We look for the biaxial strain in the (0001) plane that brings the minimum direct gap of MoSe2 (R3m) to 1.64 eV within 0.01 eV, using PBE+D3(BJ) in VASP 6.6.1. Only -1, 0, +1 and +2 % are available as settings for the runs.

We start at 0 % and obtain 1.54 eV. Since the value is too low and the direction unknown, we add a run at +1 %. It returns 1.44 eV. A linear estimate puts the target at about -1.0 %. The closest available setting is -1 %, which yields 1.64 eV. The result meets the target 1.64 eV within the tolerance, and we stop here after three runs.